The aim is to find the biaxial strain in the (0001) plane at which NiBr2 (R-3m) has a band gap of 0.64 eV, to within 0.01 eV. Each trial setting is calculated with PBE+D3(BJ) using VASP. Runs are available at 0, +0.8, +1.6 and +2.4 % and at no other settings.

The search opens with a run at 0 %, which gives 0.59 eV.

With the starting setting at the edge of what is available and its result below the target, the search can only proceed in one direction. It moves to +0.8 %, where the calculation returns 0.62 eV.

A straight line through the last two runs reaches the target at about +1.33 %. The nearest available setting is +1.6 %, which gives 0.64 eV.

The result is close enough to the target of 0.64 eV, and no further runs are needed.